Which of 13 crystals that contain titanium has a minimum direct gap of 1.090 eV, to within 0.100 eV? To find out, the minimum direct gap is calculated for one candidate at a time with PBE in SIESTA. Each structure had first been relaxed with LDA, a separate method from that used for the calculations themselves.

The candidates and their known values of mean atomic mass are these:

| candidate | structure | mean atomic mass (u) |
|---|---|---|
| Hf4TiSi2GeO16 | P-4m2 | 48 |
| TiSiC2 | P3m1 | 25 |
| TiSi7C8 | P3m1 | 21 |
| Ba2HfTiO6 | P4/mmm | 60 |
| Mg2TiGeO6 | R3 | 27 |
| ZrTiO4 | P2_1 | 34 |
| BaSrTi2O6 | P4/mmm | 42 |
| Sr2TiSnO6 | P4mm | 44 |
| Ti3SiC4 | P-43m | 27 |
| Ti3SnC4 | P-43m | 39 |
| Sr2CaTi3O9 | Cmmm | 34 |
| TiGe3C4 | P3m1 | 39 |
| Hf4TiSi2SnO16 | P-4m2 | 50 |

Looking at earlier results for crystals that contain titanium, a higher mean atomic mass generally comes with a larger minimum direct gap. This trend, limited to crystals that contain titanium, shapes the search.

For Sr2TiSnO6, the first crystal calculated, the minimum direct gap is 3.336 eV.

That is too high, so the next candidate should have a lower mean atomic mass: TiSiC2, with 25 u. It gives 1.115 eV.

With that result, the search has found its crystal, after two runs.